The task is to find which of 9 crystals that contain silicon has a volume per atom of 24.4 Å³, to within 0.5 Å³. Calculations with PET-MAD-S 1.6 in UPET give the volume per atom of one candidate at a time. For every candidate, the mean atomic mass is available beforehand and appears in the table below.

```
candidate     structure  mean atomic mass (u)
Zr2NbVSi4          Pmmm                    55
SiPb3              P3m1                   162
Si7Ge             I-42m                    34
SiGe4Sn            P3m1                    73
Si2Ge3SnN8           C2                    36
Ti4PdPt3Si4       P-43m                    83
ZnCu3SiSn3P8         C2                    56
V6GaSi             Pm-3                    50
SiGe4              Imm2                    64
```

The search draws on a trend among crystals that contain silicon: in earlier results, those with a higher mean atomic mass mostly show a larger volume per atom.

1. We begin with Zr2NbVSi4 and obtain 16.3 Å³.
2. That is too low, so the next candidate has a higher mean atomic mass: SiGe4Sn, at 73 u. It gives 24.4 Å³.

This matches the target of 24.4 Å³, and the search stops after two runs.